Which of these 11 films with (100) faces reaches an ionisation energy of 5.89 eV, within 0.10 eV? Candidates are calculated singly with LDA in SIESTA. Before these calculations, the crystal structures were relaxed with PBEsol. Start from band gap, known for each candidate from earlier calculations.

```
candidate	crystal structure	film	band gap (eV)
Cd3Hg2Se5(100)	I-4m2	4.3 Å	1.73
SiO2(100)	Pna2_1	10.2 Å	2.28
InB2P3(100)	Imm2	3.4 Å	1.55
ZrO2(100)	–	8 Å, O at the surface	3.45
MgSiO3(100)	C2/m	5.2 Å	2.75
Mg3Zn2O5(100)	C2/m	4.3 Å	0.21
LiMnPO4(100)	I-4	4.8 Å	1.94
Ga2InP3(100)	I-4m2	7.9 Å	1.02
Ga3AsN2(100)	Imm2	3.4 Å	2.45
LiTaO3(100)	Cmcm	13.2 Å	3.54
In5SbAs4(100)	I-4m2	4.4 Å	1.16
```

Earlier results for films with (100) faces show that a larger band gap mostly goes with a higher ionisation energy. This guides the choice.

1. First, LiTaO3(100). Its ionisation energy comes out as 7.98 eV.
2. To bring the value down, we choose a smaller band gap. Cd3Hg2Se5(100) has 1.73 eV and gives 5.85 eV.

This is the one looked for. It agrees with 5.89 eV within the tolerance.